# Screening crystals of space group R-3m for a set value of mean nearest-neighbour distance

The search concerns 8 crystals of space group R-3m. The aim is to find one with a mean nearest-neighbour distance of 2.542 Å ± 0.020 Å, calculating the candidates one at a time with SevenNet-l3i5 in SevenNet. The candidates and their known mean atomic masses are listed here.

| candidate | mean atomic mass (u) |
|---|---|
| CuRhO2 | 49.61 |
| RuMo | 98.51 |
| Al3Ir | 68.29 |
| LiMg2Au | 63.13 |
| Ge2TeS3 | 61.51 |
| Co2Ni2RuSi10 | 41.14 |
| Zr4NbN5 | 52.78 |
| Sc2Hf2InN5 | 63.17 |

Earlier results for crystals of space group R-3m show that those with a higher mean atomic mass mostly have a larger mean nearest-neighbour distance. This guides the choice.

For the first candidate, LiMg2Au, the calculated mean nearest-neighbour distance is 2.748 Å. Since the value is too high, the search moves to a lower mean atomic mass. Zr4NbN5, with 52.78 u, gives 2.285 Å. By a linear estimate from the last two results, the target corresponds to a mean atomic mass near 58.53 u. Ge2TeS3, with 61.51 u, is the closest remaining candidate and gives 2.513 Å. The search yields no result. By the rule of the search and the values obtained so far, the required mean atomic mass is between 61.51 u and 63.13 u. The candidates not yet tried all fall outside this range. The closest value, 2.513 Å, belongs to Ge2TeS3.